### Matching a wanted maximum zone-centre phonon frequency without LO shift within a set of crystals of space group P4mm

Calculations with PBEsol in VASP were made one candidate at a time to find which of 8 crystals of space group P4mm had a maximum zone-centre phonon frequency without LO shift of 146.85 cm⁻¹, with a tolerance of 20.00 cm⁻¹. Values of the volume per atom, known for each candidate from earlier work, are given in the table below.

```
candidate  volume per atom (Å³)
Mg2HfTiO6                 12.82
BaTaNO2                   13.89
ScTaFeRu                  14.93
CsInBrCl                  31.70
HfTiPb2O6                 13.28
TaAlRhRu                  14.37
Al3CoNiRu                 12.12
ZnAlGa                    16.91
```

For crystals of space group P4mm, earlier work had found that the maximum zone-centre phonon frequency without LO shift tended to be lower when the volume per atom was larger. This served as a guide in choosing candidates.

1. The search began with ZnAlGa, which gave 255.84 cm⁻¹.
2. This was too high, so a crystal with a larger volume per atom was taken next: CsInBrCl, whose volume per atom was 31.70 Å³. It gave 132.97 cm⁻¹.

It was thus the crystal that had been looked for, with a result matching the target of 146.85 cm⁻¹.